Task: find the biaxial strain in the (0001) plane at which the density of NiAgAsCl (R3m) reaches 6.10 g/cm³ within 0.01 g/cm³, using PBE calculations in VASP 6.6.1. The search is restricted to the settings -0.8, 0, +0.8 and +1.6 %.

Start at 0 %, which gives 6.16 g/cm³. Because stretching a crystal usually lowers its density, a value that is too high calls for +0.8 %. Result: 6.10 g/cm³. This is within the tolerance of the target, so the search ends.